The aim is to find the biaxial strain in the (001) plane at which the density of In4TeSe2S (Cm) reaches 5.215 g/cm³, within 0.007 g/cm³. This is determined with MACE-MPA-0 calculations in MACE 0.3.16. Runs are available at 0, +0.75, +1.5 and +2.25 % and at no intermediate or further settings.

A first run at 0 % results in 5.303 g/cm³.

So far the result is too high. From physics, stretching a crystal usually lowers its density. Accordingly, +0.75 % was run next, and it gave 5.261 g/cm³.

From the last two runs, a linear estimate gives roughly +1.57 %. The next run is therefore at +1.5 %, the nearest possible setting, and gives 5.217 g/cm³.

This is within the tolerance, so the search ends after three runs.